**Screening crystals that contain chromium for a target maximum atomic spin moment**

We have 9 crystals that contain chromium and want one whose maximum atomic spin moment is 1.6 μB, give or take 0.1 μB. The maximum atomic spin moment is calculated with SIESTA 5.4.2 at the PBEsol level, one crystal at a time.

Earlier calculations give the volume per atom for every candidate, as shown here.

| candidate | structure | volume per atom (Å³) |
|---|---|---|
| Sr2CrO4 | I4/mmm | 12.68 |
| CrPtTe4 | P-3m1 | 24.99 |
| ZnCr2Ni | P4/mmm | 12.09 |
| CrAgTe2 | R3m | 25.46 |
| ZrCrN2 | P-6m2 | 9.99 |
| TiCr3N4 | Pm-3m | 8.83 |
| CrO2 | P4_2/mnm | 9.29 |
| CrP | rock salt | 13.96 |
| CaY2CrO6 | R-3 | 12.41 |

A helpful pattern from earlier results on crystals that contain chromium is that a larger volume per atom usually comes with a larger maximum atomic spin moment. We follow it when choosing.

The search starts with CaY2CrO6, for which we obtain 1.8 μB. We are above the target, so we go to ZrCrN2, whose volume per atom is smaller at 9.99 Å³. This gives 1.6 μB. This is close enough, so this crystal is our answer after two runs.